Searching crystals of space group Pmma for a crystal with the wanted maximum zone-centre phonon frequency without LO shift

I search 12 crystals of space group Pmma for a maximum zone-centre phonon frequency without LO shift of 654.9 cm⁻¹, within 20.0 cm⁻¹. Each candidate gets its own PET-OMat-S calculation in UPET 0.3.1.

Here is the bulk modulus for each candidate, as known from earlier calculations.

| candidate | bulk modulus (GPa) |
|---|---|
| RuWO5 | 231.95 |
| Ni3PdSiGe | 172.94 |
| ZrNbCu2 | 132.01 |
| MnCo2Ni | 94.95 |
| ZrWN2 | 284.03 |
| MnFe2Ni3 | 108.69 |
| SiGe | 72.18 |
| CuAuSn2 | 71.86 |
| LuInCo2 | 93.72 |
| TaNbN2 | 337.55 |
| TiCo4W | 211.07 |
| NbPdSi2 | 133.57 |

Earlier results for crystals of space group Pmma show that those with a higher bulk modulus mostly have a higher maximum zone-centre phonon frequency without LO shift, and I use that to guide the choice. I start with MnCo2Ni, which gives 277.9 cm⁻¹. The result falls short, so a crystal with a higher bulk modulus comes next. For ZrWN2 (284.03 GPa) I get 544.2 cm⁻¹. The value is too low. Next is TaNbN2, with a higher bulk modulus of 337.55 GPa, and it gives 644.5 cm⁻¹. It falls within the tolerance, so this crystal is the one, found after three runs.